The aim is to find the pressure that brings the mean nearest-neighbour distance of GaAl3N4 (P-4m2) to 1.892 Å with a tolerance of 0.003 Å. Calculations are carried out at the PBEsol level in SIESTA. No settings other than 0, 5, 10, 15 and 20 GPa were included in the calculations.

A first run is performed at 0 GPa and gives 1.906 Å.

The result to date is too high. It is established that pressure usually brings the atoms closer together, so the search continues with 5 GPa, for which a value of 1.891 Å is obtained. Agreement with 1.892 Å is thus achieved within the tolerance, concluding the search after two runs.